# Thickness of a film with (100) faces and the net spin moment per atom of LiMnAs (P4/nmm)

For LiMnAs (P4/nmm), the thickness of a film with (100) faces is varied until the net spin moment per atom reaches 0.85 μB, within 0.02 μB. Each value comes from PBEsol in VASP. Runs are restricted to 3.8, 5.7, 7.6 and 9.6 Å, and no other settings can be requested.

The search begins at 7.6 Å, with a result of 0.77 μB.
Too low, but one run alone gives no direction. A second run at 9.6 Å gives 0.73 μB.
The result moved away from the target, and the next run goes the other way, to 5.7 Å. It gives 0.86 μB.
With this result inside the tolerance, the search is complete.

The runs discussed on this page are summarised in the table below, in the order they were made.

```
thickness (Å)  net moment per atom (μB)
7.6                                0.77
9.6                                0.73
5.7                                0.86
```